Share of S replaced by Se needed to reach a target density in BiSCl (Pnma)

We look for the share of S replaced by Se at which the density of BiSCl (Pnma) equals 6.40 g/cm³, allowing a tolerance of 0.02 g/cm³. The answer comes from calculations with r2SCAN+D3(BJ) in VASP 6.6.1. The data set covers the settings 0, 25, 50, 75 and 100 % and no others.

The search starts at 50 %, and the value there is 6.09 g/cm³. The value is below the target. One run alone does not show the direction, so we try 100 % next and obtain 6.41 g/cm³.

At 100 % the result, 6.41 g/cm³, lies close enough to 6.40 g/cm³, and the search ends after two runs. An interpolation between the runs puts the exact value of 6.40 g/cm³ at about 98.4 %.